## A search among crystals that contain fluorine for a chosen band gap

Among 11 crystals that contain fluorine, one was sought whose band gap came to 8.2 eV, to within 0.2 eV. The candidates were calculated one by one with GLLB-SC, using GPAW 26.7.0. The calculations started from structures that had already been relaxed with PBEsol. The table below lists the mean atomic mass of the candidates, which was known before the search began.

| candidate | structure | mean atomic mass (u) |
|---|---|---|
| SrBrF | P6_3/mmc | 62.17 |
| SrClF | P4/nmm | 47.36 |
| BaCdF4 | R-3m | 54.29 |
| BeF2 | P3_121 | 15.67 |
| YF3 | P-3m1 | 36.48 |
| SrMgF4 | P4/nmm | 31.32 |
| CaLiAlF6 | P312 | 20.89 |
| CsBe2BO3F2 | R32 | 27.53 |
| ZnPbPF | P4/nmm | 80.64 |
| K2SiF6 | Fm-3m | 24.47 |
| Ba2HF3 | R3m | 55.44 |

For crystals that contain fluorine, earlier work had found that the band gap tended to be smaller when the mean atomic mass was higher. This served as a guide in choosing candidates.

A first calculation, for CsBe2BO3F2, gave a band gap of 10.9 eV. This was too high, so a crystal with a higher mean atomic mass was taken next: SrClF, whose mean atomic mass was 47.36 u. It gave 10.0 eV. Too high a value led to Ba2HF3, whose mean atomic mass of 55.44 u was higher. The calculation gave 8.3 eV. This result met the target of 8.2 eV within the tolerance, so the crystal sought had been identified after three runs.